### Target formation energy within a set of crystals of three elements

We look for a crystal among 9 crystals of three elements with a formation energy of -3.17 eV/atom, to within 0.05 eV/atom. Each run covers one candidate, with LDA in VASP. Earlier calculations have already provided the mean nearest-neighbour distance of every candidate:

| candidate | mean nearest-neighbour distance (Å) |
|---|---|
| Y3InN4 (Pm-3m) | 2.39 |
| MgSiO3 (R-3) | 1.80 |
| Ni3PtGe4 (R3) | 2.41 |
| Si3GeSn4 (Pmm2) | 2.55 |
| Cd4Te3S (Pmm2) | 2.65 |
| CdPt2Se3 (P-3m1) | 2.51 |
| LiAl2Pd (Heusler) | 2.60 |
| Mg2CdAu (Heusler) | 2.85 |
| HfGe5N8 (R-3m) | 1.93 |

The choice is guided by earlier results for crystals of three elements: there, a larger mean nearest-neighbour distance mostly means a higher formation energy. Ni3PtGe4 comes first and gives -0.23 eV/atom. Too high. We move to a smaller mean nearest-neighbour distance and take HfGe5N8 (1.93 Å), which gives -0.51 eV/atom. The result is above the target, so the next candidate has a smaller mean nearest-neighbour distance. MgSiO3, at 1.80 Å, gives -3.19 eV/atom. At -3.19 eV/atom, MgSiO3 meets the target after three runs.